## Selecting from crystals that contain zinc by maximum zone-centre phonon frequency without LO shift

Which of 14 crystals that contain zinc has a maximum zone-centre phonon frequency without LO shift of 760 cm⁻¹, within 20 cm⁻¹? The maximum zone-centre phonon frequency without LO shift is calculated for one candidate at a time with PBE in VASP 6.6.1. Earlier calculations provide the volume per atom for every candidate, as given in the following table.

| candidate | volume per atom (Å³) |
|---|---|
| ZnS (R3m) | 20.189 |
| ZnHgSe2 (P3m1) | 27.108 |
| ZrZn3 (Cu3Au type) | 16.895 |
| ZnSnSe2 (P4/mmm) | 21.809 |
| ZnCu2 (I4/mmm) | 12.739 |
| Mg3ZnO4 (R-3m) | 9.736 |
| ZnSiO3 (R-3) | 9.347 |
| Zn4CdTe2S3 (R3m) | 24.983 |
| Zn3Be3Se2S4 (Cm) | 18.261 |
| ZnBe5 (P6/mmm) | 9.373 |
| ZnCd3Te2Se2 (Cm) | 31.132 |
| Ca2ZnPt (Amm2) | 24.853 |
| Mg2ZnCdO4 (P3m1) | 13.367 |
| ZnCd3S4 (P-43m) | 24.547 |

In earlier results for crystals that contain zinc, the volume per atom and the maximum zone-centre phonon frequency without LO shift mostly move in opposite directions, so that a larger volume per atom tends to accompany a lower maximum zone-centre phonon frequency without LO shift. This informs the choice of candidate.

1. The first result, for Mg3ZnO4, is 634 cm⁻¹.
2. The value lies below the target. Moving to a smaller volume per atom, the next choice is ZnSiO3 (volume per atom: 9.347 Å³), with the result 750 cm⁻¹.

This is the crystal that was sought, and the search ends here.